Goal of this search: a minimum direct gap of 1.19 eV for WMoTe2Se2 (P3m1), with a tolerance of 0.01 eV. The setting varied is strain along [11-20] under uniaxial stress. Calculations use rev-vdW-DF2 in VASP 6.6.1. Only a limited set of settings is available. It consists of -1.5, -0.75, 0, +0.75 and +1.5 %.

The first run, at 0 %, gives 1.12 eV.

This falls short of the target. A single point cannot show the way. At -0.75 %, the second run gives 1.15 eV.

The linear estimate from the last two runs is -1.75 %. Nearest to that is -1.5 %, which gives 1.18 eV.

This is within the tolerance. The search ends.

Here are the runs, in the order in which they were carried out.

| strain (%) | minimum direct gap (eV) |
|---|---|
| 0 | 1.12 |
| -0.75 | 1.15 |
| -1.5 | 1.18 |